Screening crystals that contain caesium by effective hole mass

Goal: among 13 crystals that contain caesium, one with an effective hole mass of 1.78 mₑ, within 0.08 mₑ. Candidates run one by one with LAK in VASP 6.6.1. Before these runs, each structure was relaxed with r2SCAN. Band gap for each candidate, from earlier calculations:

| candidate | structure | band gap (eV) |
|---|---|---|
| CsPbI3 | P4/mbm | 2.008 |
| CsScSe2 | R-3m | 1.848 |
| CsRbBr2O6 | R3m | 4.495 |
| Cs2RbAsBr6 | Fm-3m | 3.232 |
| CsYSe2 | R-3m | 2.353 |
| CsAuC2N2 | R-3 | 3.660 |
| CsSnI3 | P4/mbm | 0.691 |
| Cs2GeSnBr6 | P4/mmm | 0.326 |
| Cs2AgSbBr6 | Fm-3m | 1.315 |
| CsK3P2O6F2 | Pmn2_1 | 4.887 |
| CsLaSe2 | R-3m | 2.620 |
| CsGeI3 | P4/mbm | 0.529 |
| Cs3SbAsI9 | P3m1 | 1.577 |

The choice is guided by earlier results for crystals that contain caesium: where the band gap is larger, the effective hole mass is mostly larger.

CsGeI3 first: 0.05 mₑ. The result is too low, so Cs2RbAsBr6 follows, its band gap larger at 3.232 eV. Result 1.14 mₑ. Linear estimate from the last two results: band gap about 4.819 eV. Closest remaining is CsK3P2O6F2, at 4.887 eV, giving 3.98 mₑ. By a straight line through the last two points, the target lies near 3.605 eV in band gap. CsAuC2N2 (3.660 eV) is nearest and gives 1.73 mₑ. That meets the target. The search ends with this crystal after four runs.